Our goal: tune the biaxial strain in the (10-10) plane until the mean nearest-neighbour distance of Ta2NbN3 (P-6) comes to 2.0662 Å, to within 0.0006 Å. Each run is a PBEsol calculation done in VASP 6.6.1. Keep in mind that runs are possible only at -1, -0.5, 0, +0.5 and +1 %, and at no other setting.

A first run at −0.5 % gives 2.0703 Å. The value so far is too high. We know that stretching a crystal usually moves its atoms apart, so the next setting should be on the side this points to. That is −1 %, and it gives 2.0664 Å. That falls within the tolerance, so we are done.